**A target formation energy among crystals that contain cobalt**

The search covers 11 crystals that contain cobalt and looks for a formation energy of 0.26 eV/atom, allowing 0.03 eV/atom. Candidates are calculated singly with PBE, using VASP.

The following table gives the mean nearest-neighbour distance of the candidates, taken from calculations made earlier.

| candidate | mean nearest-neighbour distance (Å) |
|---|---|
| SrCo2AsP (Pmmn) | 2.42 |
| CdCo2O3 (I-4m2) | 2.01 |
| Ga2Co (P4/mmm) | 2.50 |
| CoAs (NiAs type) | 2.41 |
| Co3PtSi3Ge (Pm) | 2.31 |
| LiCo7O8 (R-3m) | 2.09 |
| TiCo2MoSi2 (Pmn2_1) | 2.37 |
| Al5Co2PtRu2 (P4mm) | 2.54 |
| CoAuAs2 (P-3m1) | 2.49 |
| Al2Co2Ag (I4/mmm) | 2.53 |
| Co5CuAg6 (P3m1) | 2.63 |

The choice is guided by earlier results for crystals that contain cobalt, where the formation energy is mostly higher when the mean nearest-neighbour distance is larger.

Beginning with SrCo2AsP, the workflow obtains a formation energy of −0.73 eV/atom. This is too low, so the next candidate should have a larger mean nearest-neighbour distance. The choice is Co5CuAg6, whose mean nearest-neighbour distance is 2.63 Å, and it gives 0.26 eV/atom. The result matches the target of 0.26 eV/atom within the tolerance, so the search stops with this crystal.